Here the target is a minimum direct gap of 2.8 eV, within 0.1 eV. There are 8 crystals that contain nitrogen to choose from. We work through them one at a time with vdW-DF-cx in SIESTA. The structures were relaxed beforehand with LDA.

The mean atomic mass of each candidate is known in advance. Here it is.

<table>
<tr><th>candidate</th><th>structure</th><th>mean atomic mass (u)</th></tr>
<tr><td>ScAl5N6</td><td>R3</td><td>22.0</td></tr>
<tr><td>YAl5N6</td><td>R3</td><td>25.7</td></tr>
<tr><td>ScAlN2</td><td>R3m</td><td>25.0</td></tr>
<tr><td>Al5GaN6</td><td>R3</td><td>24.1</td></tr>
<tr><td>TaNO</td><td>P2_1/c</td><td>70.3</td></tr>
<tr><td>Si3N4</td><td>P31c</td><td>20.0</td></tr>
<tr><td>Al5InN6</td><td>R3</td><td>27.8</td></tr>
<tr><td>Ge4SN4O</td><td>Cm</td><td>39.5</td></tr>
</table>

For crystals that contain nitrogen, earlier results link mean atomic mass and minimum direct gap. Where the mean atomic mass is higher, the minimum direct gap is mostly smaller. That steers the search.

Start with ScAlN2. The calculated minimum direct gap is 3.2 eV. This is above the target. Next comes Al5InN6, whose mean atomic mass is higher: 27.8 u. It gives 3.2 eV. That is too high. So we pick a crystal with a higher mean atomic mass: Ge4SN4O, whose mean atomic mass is 39.5 u. It gives 2.8 eV. This is the crystal we were looking for.